At which pressure does the density of K2Te (antifluorite) reach 2.918 g/cm³, within 0.030 g/cm³? Calculations with r2SCAN in GPAW answer this. Runs could be performed at 0, 1, 2, 3 and 4 GPa and at no other settings.

The first run, at 0 GPa, gives 2.524 g/cm³.

Here the value was too low, and pressure raises the density. The next setting chosen on that basis was 1 GPa, giving 2.678 g/cm³.

By a linear estimate from the last two runs, the target lies at about 2.6 GPa. At 3 GPa, the nearest setting available, the value is 2.923 g/cm³.

The result falls within the tolerance, which concluded the search.